The question here is which of 9 crystals of three elements reaches a band gap of 6.35 eV, within 0.20 eV. Candidates are calculated one after the other with PBEsol, using SIESTA 5.4.2. Before these calculations, all structures were relaxed with a different method, PBE. The table below lists the mean atomic mass of each candidate, which was known before the search began.

```
candidate         mean atomic mass (u)
Ni2PtSi6 (P-3m1)                 53.44
KYO2 (R-3m)                      40.00
Ag2BrCl (Imma)                   82.77
MgZnO2 (Cm)                      30.42
Nb3Zn4W3 (Amm2)                 109.18
ZrSiGe2 (P3m1)                   66.14
AlIn3O6 (R3)                     46.74
ZrNb2N3 (P-3m1)                  53.18
SiCO4 (C222_1)                   17.35
```

Within crystals of three elements, previous results show an opposite trend between the two properties: as the mean atomic mass increases, the band gap mostly decreases. The next candidate is chosen with this in mind.

The first candidate is ZrNb2N3, and its band gap comes out as 0.00 eV. The last result is too low, so a crystal with a lower mean atomic mass is next: SiCO4, whose mean atomic mass is 17.35 u. It gives 6.38 eV. This crystal meets the target of 6.35 eV, which ends the search.